**Screening of films that contain oxygen by ionisation energy**

Of 14 films that contain oxygen, the one whose ionisation energy equals 8.320 eV to within 0.200 eV is to be identified. Calculations are done singly, with r2SCAN+D3(BJ) using VASP 6.6.1. The geometries were not relaxed in these calculations but taken from an earlier relaxation with PBEsol.

Earlier calculations provide the band gap for every candidate, as given in the following table.

| candidate | crystal structure | film | band gap (eV) |
|---|---|---|---|
| InCuO2(11-20) | P6_3/mmc | 8.3 Å | 0.5 |
| Bi2TeO2(101) | – | 8 Å, Bi at the surface | 1.2 |
| MgO(10-10) | wurtzite | 14.3 Å | 3.5 |
| GeO2(0001) | P3_221 | 9.5 Å | 4.0 |
| AlGaO3(100) | – | 12 Å, Al at the surface | 3.9 |
| SiO2(001) | P4_12_12 | 8.7 Å | 4.2 |
| SnSiO4(010) | Cmmm | 12.9 Å | 2.0 |
| Al2O3(0001) | – | 9 Å, Al at the surface | 5.7 |
| AlGa2InO6(100) | – | 12 Å, In at the surface | 3.0 |
| MgSiO3(100) | C2/m | 20.7 Å | 4.0 |
| Mg2Si2SO5(100) | – | 12 Å, S at the surface | 3.1 |
| CdO(11-20) | wurtzite | 7.3 Å | 1.0 |
| BiAsTeO2(101) | – | 8 Å, As at the surface | 0.9 |
| Ba2SnO4(001) | I4/mmm | 19.9 Å | 3.1 |

Among films that contain oxygen, a larger band gap has in earlier results mostly gone with a higher ionisation energy, and the selection is made accordingly. The search began with SnSiO4(010). Its ionisation energy came out as 7.590 eV. The result falls short of the target. The next candidate is therefore AlGa2InO6(100), whose band gap is larger at 3.0 eV. Its result was 6.864 eV. For AlGa2InO6(100), the result moved in the wrong direction. This shows that the band gap is not all that matters. The search continues with the remaining candidates. As the value is too low, the search moved to a larger band gap, choosing SiO2(001) (4.2 eV). The calculation gave 8.451 eV. This identifies the crystal in question, and no further candidates were examined.